Target: a volume per atom of 14.7 Å³ for Si3C (P-4m2), within 0.1 Å³. I vary the biaxial strain in the (001) plane and calculate with LDA, using CP2K. Only 0, +1.2, +2.4 and +3.6 % can be computed, so I stay with those.

I start at 0 %. It gives 14.2 Å³.

So far the result is too low. I know that stretching a crystal usually gives it more volume. That points to +2.4 %, and there I got 14.7 Å³. This is close enough to 14.7 Å³. The search ends after two runs.